From 15 films with (0001) faces that contain tin, a crystal is to be identified whose work function is 4.637 eV, within 0.030 eV. The work function is obtained one candidate at a time from PBEsol calculations in VASP 6.6.1.

The mean nearest-neighbour distance of each candidate is known from earlier calculations and is listed below.

| candidate | crystal structure | film | mean nearest-neighbour distance (Å) |
|---|---|---|---|
| GaInAu2Sn(0001) | – | 13 Å, Sn at the surface | 2.7058 |
| InCu6Sn(0001) | – | 8 Å, In at the surface | 2.5924 |
| GaCu6Sn(0001) | – | 8 Å, Ga at the surface | 2.5745 |
| Mg9Zn6Sn5(0001) | – | 13 Å, Zn at the surface | 2.9000 |
| CrMoSn4(0001) | – | 10 Å, Mo at the surface | 2.7697 |
| Fe3Sn(0001) | P6_3/mmc | 4.3 Å | 2.4525 |
| SnSb3(0001) | – | 15 Å, Sn at the surface | 2.9276 |
| Ni3Sn(0001) | P6_3/mmc | 6.3 Å | 2.5250 |
| RbSn3(0001) | P6_3/mmc | 8.1 Å | 3.1225 |
| Ag3Sn(0001) | – | 7 Å, Sn at the surface | 2.9316 |
| SnSb(0001) | – | 7 Å, Sn at the surface | 2.8787 |
| In2Ag9Sn(0001) | – | 7 Å, In at the surface | 2.9170 |
| CrSn2(0001) | – | 10 Å, Cr at the surface | 2.7868 |
| Ti6SnPb(0001) | – | 10 Å, Sn at the surface | 2.7819 |
| AlCu6Sn(0001) | – | 8 Å, Al at the surface | 2.5751 |

Among films with (0001) faces that contain tin, the work function has in earlier results mostly fallen as the mean nearest-neighbour distance rises, and the search is guided accordingly.

The first candidate is Ti6SnPb(0001), whose work function comes out as 4.306 eV. Since the value is too low, a candidate with a smaller mean nearest-neighbour distance is chosen, namely GaInAu2Sn(0001) (2.7058 Å). The calculation gives 4.153 eV. The value for GaInAu2Sn(0001) departs from the target, contrary to expectation from the mean nearest-neighbour distance. Other factors evidently play a part. The search proceeds. To raise the result, the search moves to a smaller mean nearest-neighbour distance: GaCu6Sn(0001), with 2.5745 Å, gives 4.792 eV. The last two results suggest, by a linear estimate, a mean nearest-neighbour distance of about 2.6063 Å. InCu6Sn(0001) is closest among those left, at 2.5924 Å. It yields 4.634 eV. With 4.634 eV, InCu6Sn(0001) meets the target of 4.637 eV. In total, four runs were needed.